The task is to find, among 15 mercury-doped crystals, a crystal with a change in volume per atom of 4.78 %, within 0.20 %. Candidates are calculated one at a time with MACE-MPA-0 in MACE.

Earlier calculations give the following values of distance to the site's neighbours for the candidates.

| candidate | crystal structure | defect | mean distance to neighbours (Å) |
|---|---|---|---|
| MgAlInO4 | R3m | Hg-doped, cell of 28 atoms | 2.2151 |
| Sc3InN4 | Cmmm | Hg-doped, cell of 32 atoms | 2.4006 |
| AlGa2InSb4 | Pmm2 | Hg-doped, −1.6% biaxial strain in the (001) plane, cell of 32 atoms | 2.7906 |
| AlGa2In3N6 | Cm | Hg-doped, cell of 36 atoms | 2.2910 |
| Ga3AlAs4 | P3m1 | Hg-doped, cell of 32 atoms | 2.6299 |
| LaIn5Rh | P4/mmm | Hg-doped, cell of 28 atoms | 3.3432 |
| Al5InSb6 | C222 | Hg-doped, cell of 24 atoms | 2.8172 |
| GaAlP2 | P3m1 | Hg-doped, cell of 36 atoms | 2.5827 |
| ScGa2InO6 | R3 | Hg-doped, cell of 40 atoms | 2.4564 |
| Al2Ga3InN6 | P3m1 | Hg-doped, cell of 36 atoms | 2.2735 |
| Ba2ZnSb2 | Ibam | Hg-doped, cell of 30 atoms | 2.9516 |
| AlGaIn2Sb4 | Pmm2 | Hg-doped, cell of 32 atoms | 2.8301 |
| MgAlB4 | Immm | Hg-doped, cell of 24 atoms | 2.5607 |
| InSb | zinc blende | Hg-doped, cell of 32 atoms | 2.8376 |
| Al6SbAs5 | P3m1 | Hg-doped, cell of 48 atoms | 2.6593 |

Earlier results for mercury-doped crystals show that a larger distance to the site's neighbours mostly comes with a smaller change in volume per atom. This trend guides the choice of candidates.

First, Hg-doped Al2Ga3InN6 is calculated. Its change in volume per atom is 2.00 %. With the result too low, the search turns to a smaller distance to the site's neighbours. Hg-doped MgAlInO4, with 2.2151 Å, gives 4.76 %. This crystal therefore meets the criterion, and the search stops after two runs.